At what biaxial strain in its plane does the effective hole mass of CrMoO6 (single layer) reach 1.28 mₑ, within 0.01 mₑ? Calculations with r2SCAN in GPAW 26.7.0 answer this. The choice of setting is limited to -1, -0.5, 0, +0.5 and +1 %.

The first setting tried is 0 %. It yields 1.18 mₑ.

This is too low. With a single run the direction is unknown, so we test -1 % and get 1.10 mₑ.

By a linear estimate, the target lies at about +1.25 %. The closest available setting is +1 %, and it gives 1.27 mₑ.

That is within the tolerance, so no further run is needed. Total: three runs.